### Locating a wanted density among crystals that contain carbon

The search covers 10 crystals that contain carbon and seeks a density of 5.0 g/cm³, within 0.3 g/cm³, using PBEsol in VASP 6.6.1 for one candidate after another.

For every candidate, the mean atomic mass is already known and appears in the table.

\begin{tabular}{lrr}
\hline
candidate & structure & mean atomic mass (u) \\
\hline
Nb3GeSnC3 & Pm & 63 \\
BaCO3 & R32 & 39 \\
ZrHfC2 & R-3m & 73 \\
HfTiC2 & P4/nmm & 63 \\
Ti5NbC2N2 & C2 & 38 \\
KTi2PC & P4mm & 36 \\
Lu2C2O7 & C2/m & 44 \\
Zr2Hf2CN3 & I4/mmm & 74 \\
HfTa2W2MoC6 & Pm & 90 \\
TiNb3WC5 & R3m & 57 \\
\hline
\end{tabular}

For crystals that contain carbon, earlier results link a higher mean atomic mass to a higher density in most cases. The choice of the next candidate follows this trend. A calculation for Zr2Hf2CN3, the first candidate, gives a density of 10.4 g/cm³. The result exceeds the target. The search moves to a lower mean atomic mass and takes Lu2C2O7 (44 u), which gives 7.2 g/cm³. Too high. A candidate with a lower mean atomic mass follows, namely KTi2PC at 36 u, and yields 2.7 g/cm³. The last two results, joined by a straight line, point to a mean atomic mass of about 40 u. BaCO3 (39 u) lies nearest and gives 3.9 g/cm³. After four runs, the search stops with no crystal found. The results and the guiding rule give the wanted crystal a mean atomic mass between 39 u and 44 u, yet none of the untried candidates lies there. BaCO3 comes closest, with 3.9 g/cm³.